### Finding the shear strain between [11-20] and [1-100] that gives Al2GaN3 (P3m1) a chosen band gap

Using PBEsol in VASP, we look for the shear strain between [11-20] and [1-100] that brings the band gap of Al2GaN3 (P3m1) to 2.73 eV, with a tolerance of 0.01 eV. The available settings are limited to 0, +1.5, +3 and +4.5 %.

Starting at 0 %, the result is 2.95 eV. The value from the first run, made at one end of the range of settings, is too high. The remaining candidates all lie on one side of it. Taking +3 % next, we get 2.82 eV.

A straight line through the last two runs reaches the target at about +5.1 %. The nearest setting available is +4.5 %, which gives 2.73 eV. The result falls within the tolerance, so the search is finished after three runs.